**Adjusting pressure to reach a specified lattice parameter b in HfTiS2O2 (Cmmm)**

The aim is to find the pressure at which HfTiS2O2 (Cmmm) has a lattice parameter b of 8.5245 Å, within 0.0100 Å. Each run is a PBEsol calculation in Quantum ESPRESSO. Calculations are limited to 0, 4, 8, 12 and 16 GPa.

The search begins at 0 GPa, which gives 8.6497 Å. Value too high. The correction follows from the fact that pressure usually shortens the lattice parameters, so 4 GPa is run next and gives 8.5818 Å. A linear estimate from the last two runs puts the target near 7.4 GPa. The next run is at 8 GPa, the closest setting available, and gives 8.5189 Å. This matches the target within tolerance. Three runs in total.